Among 11 crystals that contain indium, a crystal with a formation energy of -0.976 eV/atom, within 0.060 eV/atom, is sought. Each formation energy comes from a PET-MAD-S 1.6+D3(BJ) calculation in UPET 0.3.1, done one candidate after another. For the candidates, earlier calculations provide the mean nearest-neighbour distance listed here.

| candidate | structure | mean nearest-neighbour distance (Å) |
|---|---|---|
| In2CS | P3m1 | 2.2679 |
| Sc2AlIn3N6 | Cm | 2.0197 |
| In5As3P2 | R3m | 2.5772 |
| YSc2InN4 | R-3m | 2.2857 |
| AlGa2InSe4 | P3m1 | 2.4982 |
| In2SeS | Pmn2_1 | 2.5638 |
| AlInSbAs | Pmn2_1 | 2.5425 |
| InAlN2 | Pna2_1 | 1.9491 |
| InAuF4 | Cmmm | 2.1299 |
| GaIn5Sb4P2 | Cm | 2.6125 |
| YGa4InN6 | Cm | 1.9817 |

Earlier results for crystals that contain indium show that those with a larger mean nearest-neighbour distance mostly have a higher formation energy, and this guides the choice.

1. First, AlInSbAs is calculated, giving -0.318 eV/atom.
2. Since the result is too high, In2CS is chosen for its smaller mean nearest-neighbour distance (2.2679 Å). It gives 0.069 eV/atom.
3. Against the rule of thumb, In2CS lies further from the target, which shows that mean nearest-neighbour distance alone does not decide. The search continues. YGa4InN6 follows, as its mean nearest-neighbour distance of 1.9817 Å is smaller and the last result was too high. The result is -0.791 eV/atom.
4. Too high. Next comes InAlN2, whose mean nearest-neighbour distance is smaller at 1.9491 Å, and it gives -0.917 eV/atom.

This matches the target of -0.976 eV/atom within the tolerance, and after four runs the crystal sought has been found.